Setting the shortest interatomic distance of TiB2 (P6/mmm) through the isotropic strain

You want to know what isotropic strain brings the shortest interatomic distance of TiB2 (P6/mmm) to 1.739 Å, give or take 0.003 Å. I find out with LDA in the unnamed plane-wave code. Keep in mind that the setup allows -3, -2.5, -2, -1.5, -1, -0.5, 0, +0.5, +1, +1.5, +2, +2.5 and +3 % and nothing else.

The first result, at 0 %, is 1.729 Å. The value so far is too low. Since stretching the lattice lengthens the bonds, I move to +1 %, which gives 1.746 Å. Going by a straight line through the last two points, the target lies at about +0.59 %. So I take +0.5 %, the nearest setting, which gives 1.737 Å. That result is close enough to 1.739 Å, and the search ends after three runs.

For reference, this table collects every run from the text above, in the order in which I ran them.

| strain (%) | shortest distance (Å) |
|---|---|
| 0 | 1.729 |
| 1 | 1.746 |
| 0.5 | 1.737 |